### Control of the change in volume per atom of CuIrMo2 (Pmm2) by the pressure

For CuIrMo2 (Pmm2), we search for the pressure that gives a change in volume per atom of −0.72 %, within 0.10 %, using PBEsol as implemented in VASP. We compute this quantity only at 2, 4, 6 and 8 GPa.

A first calculation at 4 GPa gives −1.35 %. A second run at 8 GPa gives −2.62 %. It is needed because the first value is too low and one run does not show which way to move.

From a linear estimate, the target lies at about 2.0 GPa. The nearest setting we can use is 2 GPa, and it yields −0.68 %. With this value inside the tolerance around the target of −0.72 %, the search concludes.

The table below lists all runs described above in the order in which we performed them.

| pressure (GPa) | change in volume (%) |
|---|---|
| 4 | −1.35 |
| 8 | −2.62 |
| 2 | −0.68 |